**Search among crystals of the CsCl type for a crystal with a prescribed linear thermal expansion coefficient at 300 K**

The aim was to identify, among 12 crystals of the CsCl type, a crystal whose linear thermal expansion coefficient at 300 K equals 13.61 ×10⁻⁶/K to within 0.90 ×10⁻⁶/K. Calculations at the PBEsol level were run with Quantum ESPRESSO 7.5 for one candidate at a time.

For each candidate, the bulk modulus was determined in earlier calculations. These values are listed in the following table.

| candidate | bulk modulus (GPa) |
|---|---|
| InRh | 176 |
| CaCd | 36 |
| SrTl | 30 |
| ZrOs | 226 |
| AlOs | 252 |
| LiMg | 26 |
| MgTl | 39 |
| YIr | 144 |
| CaTl | 38 |
| BeNi | 198 |
| NbW | 252 |
| ScAu | 117 |

For crystals of the CsCl type, it was found earlier that the linear thermal expansion coefficient at 300 K is mostly smaller where the bulk modulus is higher. This trend is used in selecting candidates.

MgTl was calculated first, yielding a linear thermal expansion coefficient at 300 K of 28.50 ×10⁻⁶/K. A result above the target was obtained, so BeNi was selected, having a higher bulk modulus of 198 GPa. The calculation gave 9.86 ×10⁻⁶/K. A linear estimate from the last two results indicated a bulk modulus of about 166 GPa. The nearest remaining candidate, InRh (176 GPa), yielded 11.24 ×10⁻⁶/K. Drawing a straight line through the previous two results pointed to a bulk modulus of about 138 GPa. Among those left, YIr (144 GPa) was closest. Its result was 8.14 ×10⁻⁶/K. For YIr, the deviation from the target increased, in contradiction to the rule of thumb. Factors other than the bulk modulus must contribute, and further candidates were considered. Since the last result was too low, a candidate with a lower bulk modulus was taken. For ScAu (117 GPa), 14.02 ×10⁻⁶/K was obtained. This crystal meets the tolerance and is recorded as the result of the search, which required five runs.